The mean nearest-neighbour distance of CaMgZn4As4 (P2/m) as a function of biaxial strain in the (001) plane, with a search for a target value

At which biaxial strain in the (001) plane does the mean nearest-neighbour distance of CaMgZn4As4 (P2/m) reach 2.5591 Å, within 0.0010 Å? I answer this with PET-OMAD-S calculations in UPET. The available settings are -3.6, -2.4, -1.2 and 0 %, and I have no runs between them.

The first run, at -2.4 %, gives 2.5517 Å.

The last result was too low. Since stretching a crystal usually moves its atoms apart, the target lies toward -1.2 %, and that run gave 2.5587 Å. This is within the tolerance, so I stopped after two runs.